For ZrSeS (single layer), we look for the biaxial strain in its plane at which the effective electron mass equals 0.54 mₑ within 0.01 mₑ. Each run uses r2SCAN in VASP 6.6.1. The calculations cover only the settings -1.5, 0, +1.5 and +3 %.

A first calculation at 0 % returns 0.48 mₑ. The result lies below the target. Since a single run does not show the direction, we try +1.5 % next and obtain 0.54 mₑ. With this value inside the tolerance, the search stops. It takes two runs in all.